Calculations with PET-OMAD-S in UPET are used to find the strain along [010] under uniaxial stress at which BaSrHfSnO6 (Pmmm) has a mean nearest-neighbour distance of 2.2231 Å, to within 0.0004 Å. Calculations are available for -1.6, -0.8, 0, +0.8 and +1.6 % only.

At 0 %, the first run yields 2.2199 Å. It is known that stretching a crystal usually moves its atoms apart. As the current value is too low, +1.6 % is run next and gives 2.2239 Å. Since the target is bracketed by the runs at 0 % and +1.6 %, the next run is made at +0.8 %, between the two. It yields 2.2229 Å. This is within the tolerance, and the search is ended. For exactly 2.2231 Å, interpolation between the runs suggests a setting of about +0.960 %.